Search over pressure for SnPb2Se3 (P-3m1). Target volume per atom: 28.22 Å³ ± 0.10 Å³. Method PBE, program unnamed. The grid of settings is fixed at 0, 1, 2, 3 and 4 GPa, so every run has to use one of these.

At 0 GPa the result is 29.31 Å³. As pressure lowers the volume per atom, a value that is too high calls for a step toward 1 GPa. That run gives 28.72 Å³. A straight line through the last two runs reaches the target near 1.8 GPa. Nearest available setting 2 GPa gives 28.19 Å³. That meets the target of 28.22 Å³ within tolerance. Search closed after three runs.

The table below lists every run from this entry in order of execution.

| pressure (GPa) | volume per atom (Å³) |
|---|---|
| 0 | 29.31 |
| 1 | 28.72 |
| 2 | 28.19 |